### Finding the biaxial strain in the (100) plane that gives In2Ge2O7 (C2/m) a target volume per atom

Which biaxial strain in the (100) plane brings the volume per atom of In2Ge2O7 (C2/m) to 13.14 Å³, within 0.03 Å³? Calculations with MACE-MPA-0 in MACE can answer this. Calculations can only be run at the following settings: -3.6, -2.4, -1.2 and 0 %.

At 0 %, the calculation gives 13.48 Å³. At this point the result is too high. It is known that stretching a crystal usually gives it more volume, so the search moves to -1.2 %. This gives 13.31 Å³.

Linearly, the target would be reached at about -2.4 %. The nearest setting available is -2.4 %, and it yields 13.13 Å³. The result is within the tolerance, which ends the search after three runs.